The aim was to find which of 10 crystals of space group C2/m that contain selenium had a mean nearest-neighbour distance of 2.54 Å, within 0.02 Å. The mean nearest-neighbour distance was calculated with PBE+D3(BJ) in VASP 6.6.1 for one candidate at a time.

For all candidates, the mean atomic mass was available beforehand. The values are listed below.

```
candidate  mean atomic mass (u)
Zr3Se2S4                  62.21
SeO3                      31.74
ZrSnSe4                   87.64
As2Se3                    77.35
Pt2SnSe6                 109.19
P2Se3                     59.77
Bi4Te4SeS                145.74
TiTaSe2S2                 75.15
Sb2Se3                    96.09
Sb2Te2Se                 115.54
```

Among crystals of space group C2/m that contain selenium, a higher mean atomic mass had been found mostly to go with a larger mean nearest-neighbour distance in earlier results. The search made use of this trend. The first calculation, for ZrSnSe4, yielded 2.70 Å. The value lay above the target, so the search moved to a lower mean atomic mass. For TiTaSe2S2, with 75.15 u, the calculation gave 2.48 Å. A straight line through the last two results put the target at a mean atomic mass of about 78.56 u. Of the candidates left, As2Se3 came nearest, at 77.35 u, and it gave 2.54 Å. This result identified the crystal that had been sought, after three runs.